Which of 8 crystals that contain germanium has an isotopically pure lattice thermal conductivity at 300 K of 9.53 W/(m K), within 1.00 W/(m K)? We calculate the isotopically pure lattice thermal conductivity at 300 K with PET-OMat-S+D3(BJ) in UPET 0.3.1, one candidate at a time. The following table collects the transverse speed of sound of the candidates, as obtained in earlier calculations.

| candidate | structure | transverse speed of sound (km/s) |
|---|---|---|
| MgCu2GeTe4 | I-42m | 1.8 |
| Cu2HgGeTe4 | I-42m | 1.6 |
| Ca6GeO8 | Fm-3m | 4.5 |
| SiGeO4 | Cmmm | 5.3 |
| TiPdGe | half-Heusler | 2.7 |
| Sr6GeO8 | Fm-3m | 3.4 |
| LiGeBSe4 | I-4 | 1.9 |
| LiGeBS4 | I-4 | 2.9 |

We can use a trend from earlier results for crystals that contain germanium: those with a higher transverse speed of sound mostly show a higher isotopically pure lattice thermal conductivity at 300 K. The search begins with Sr6GeO8, for which the isotopically pure lattice thermal conductivity at 300 K is 4.47 W/(m K). This is too low, so we move to a crystal with a higher transverse speed of sound: Ca6GeO8, with 4.5 km/s. It gives 9.14 W/(m K). This crystal meets the target within the tolerance, and no further candidates need to be checked.